Which of 13 films that contain aluminium has an electron affinity of 3.2 eV, within 0.1 eV? The electron affinity is calculated with LDA in CP2K 2026.2, one candidate at a time. Before these calculations, the structures had been relaxed with another method, PBEsol.

For each candidate, the band gap is already known from previous calculations:

| candidate | crystal structure | film | band gap (eV) |
|---|---|---|---|
| ScAlGaN3(110) | I4mm | 4.3 Å | 1.28 |
| AlBSbN(11-20) | R3m | 6.8 Å | 0.33 |
| InAlN2(110) | I-42d | 5.0 Å | 0.67 |
| KAlTe2(101) | I4/mcm | 5.3 Å | 2.12 |
| Sc2Al2InN5(100) | C2/m | 17.6 Å | 0.42 |
| AlGa3As2P2(11-20) | R3m | 9.8 Å | 0.77 |
| Al4Sb3As(010) | Cm | 10.7 Å | 0.52 |
| GaAl3N4(010) | Cm | 7.8 Å | 2.48 |
| AlN(11-20) | wurtzite | 6.2 Å | 2.89 |
| AlGa2As3(11-20) | P3m1 | 8.0 Å | 0.99 |
| Al2GaIn3As3P3(010) | Cm | 12.3 Å | 1.09 |
| AlBN2(010) | Pmc2_1 | 15.0 Å | 2.07 |
| Al3AsP2(11-20) | P3m1 | 7.8 Å | 1.22 |

Within films that contain aluminium, the electron affinity has mostly been smaller where the band gap is larger, according to earlier results. This rule, limited to films that contain aluminium, steers the choice of candidates.

The search starts with AlBN2(010), which gives 3.4 eV.

The value is too high. A larger band gap should help, so GaAl3N4(010) (2.48 eV) is next. Its result is 3.5 eV.

With GaAl3N4(010) the value moved away from the target. The band gap is a useful guide but not a complete one, so we continue. Since the result lies above the target, we turn to a crystal with a larger band gap. This is AlN(11-20), at 2.89 eV, and it gives 3.2 eV.

The search ends with this crystal, after three runs.